# Screening crystals that contain magnesium by shear modulus

Among 12 crystals that contain magnesium, we look for a crystal whose shear modulus equals 48.41 GPa within 2.00 GPa. Each candidate is calculated in turn with LDA in the unnamed code.

Earlier calculations report the volume per atom of all candidates, and the table below summarises these values.

```json
[
  {"candidate": "Mg4ZnCdSe6", "structure": "P3m1", "volume per atom (Å³)": 25.0},
  {"candidate": "Na2MgCd", "structure": "P6_3/mmc", "volume per atom (Å³)": 25.8},
  {"candidate": "Mg6TeSe3S2", "structure": "P3m1", "volume per atom (Å³)": 25.1},
  {"candidate": "MgZnIn4O8", "structure": "F-43m", "volume per atom (Å³)": 12.3},
  {"candidate": "MgCl2", "structure": "R-3m", "volume per atom (Å³)": 20.9},
  {"candidate": "Mg2Ge", "structure": "antifluorite", "volume per atom (Å³)": 20.7},
  {"candidate": "MgSnN2", "structure": "R3m", "volume per atom (Å³)": 13.7},
  {"candidate": "Mg5CdSe6", "structure": "P3m1", "volume per atom (Å³)": 25.6},
  {"candidate": "Mg2Si", "structure": "antifluorite", "volume per atom (Å³)": 20.4},
  {"candidate": "Mg2Sn", "structure": "antifluorite", "volume per atom (Å³)": 24.7},
  {"candidate": "MgSiO3", "structure": "R-3", "volume per atom (Å³)": 8.6},
  {"candidate": "MgO", "structure": "wurtzite", "volume per atom (Å³)": 11.4}
]
```

For crystals that contain magnesium, earlier results link a larger volume per atom to a lower shear modulus in most cases, which directs the search. A first calculation for Mg4ZnCdSe6 gives 16.45 GPa. Since the result is too low, the next candidate has a smaller volume per atom. For Mg2Si (20.4 Å³), we obtain 48.17 GPa. This crystal meets the requirement, and no further candidates need checking.